This section identifies which of 12 crystals that contain oxygen reaches a bulk modulus of 139.2 GPa to within 5.0 GPa. Each candidate is calculated in turn with MACE-MPA-0 in MACE. Earlier calculations give the formation energy for every candidate, as listed in the following table.

| candidate | formation energy (eV/atom) |
|---|---|
| Li2CdSiO4 (Pmn2_1) | -2.323 |
| Sc4ZnCdO8 (F-43m) | -3.014 |
| Y2TaBiO7 (Imma) | -2.986 |
| HfGeO4 (F-43m) | -2.614 |
| Cs4NaLi3Si2O8 (P1) | -2.233 |
| Y3GaO (Pm-3m) | -1.476 |
| Lu2O3 (P-3m1) | -3.774 |
| Mg2AlInP2O10 (P2_1) | -2.612 |
| CaCeZr2O7 (Imma) | -3.458 |
| CaTiSeO2 (P4/mmm) | -2.366 |
| Ba2Cu2O3 (C2/m) | -1.770 |
| Y2TeO6 (R-3) | -2.595 |

Earlier results for crystals that contain oxygen show that those with a higher formation energy mostly have a lower bulk modulus. This guides the choice of candidates.

For HfGeO4, the first candidate, the bulk modulus comes out as 93.0 GPa.

To raise the result, we select Sc4ZnCdO8, with a lower formation energy of -3.014 eV/atom. Its value is 143.9 GPa.

This crystal meets the target, and no further candidates are examined.